**Finding the strain along [001] under uniaxial stress that gives BaMnBiP (I4/mmm) a chosen mean nearest-neighbour distance**

This search looks for the strain along [001] under uniaxial stress at which the mean nearest-neighbour distance of BaMnBiP (I4/mmm) equals 2.8602 Å, to within 0.0007 Å. All runs are done with MACE-MPA-0 in MACE 0.3.16. The search is limited to the settings -4.5, -3, -1.5 and 0 %, since runs are possible there and nowhere else.

Starting at 0 %, the calculation gives 2.8667 Å.

The current result is too high, and stretching a crystal usually moves its atoms apart. The search therefore continues with -1.5 %, which gives 2.8605 Å. That meets the target within the tolerance, so the search finishes with two runs.